Looking through crystals that contain titanium to match a required formation energy

Among 9 crystals that contain titanium, the aim was to find one with a formation energy of −2.88 eV/atom, within 0.10 eV/atom. Each candidate was calculated separately with SevenNet-l3i5 in SevenNet. For all candidates, the mean atomic mass was already available, as shown in the table.

```
candidate            mean atomic mass (u)
HfTi2SiO8 (Pmmm)                       36
Hf3Ti2W3C4 (P3m1)                     103
ZrTi3O8 (P-4m2)                        30
TiO2 (P4_2/nmc)                        27
TiNbO4 (Pmn2_1)                        34
TiTa2Nb5C4 (P3m1)                      77
Ca2TiSnO6 (P4/mmm)                     34
TiAlCo8W2 (P3m1)                       76
Ba3HfTi2O9 (P4/mmm)                    55
```

Among crystals that contain titanium, a higher mean atomic mass had mostly come with a higher formation energy in earlier results, so this trend was followed when picking candidates.

The first candidate was TiAlCo8W2, with a calculated formation energy of −0.20 eV/atom.

Because the result was too high, the search turned to a lower mean atomic mass. TiO2, with a mean atomic mass of 27 u, gave −2.92 eV/atom.

This identified the crystal that had been sought, so no more candidates were checked.